Target: a volume per atom of 8.888 Å³ for VC (rock salt), within 0.020 Å³. Parameter: pressure. Method: PBE in CP2K 2026.2. Only the settings 0, 3, 6 and 12 GPa can be run.

The search starts at 0 GPa, with a result of 8.964 Å³.

So far the value is too high. It is known that pressure lowers the volume per atom. The next setting is therefore 3 GPa, which gives 8.880 Å³.

The deviation from the target is within the tolerance, which ends the search.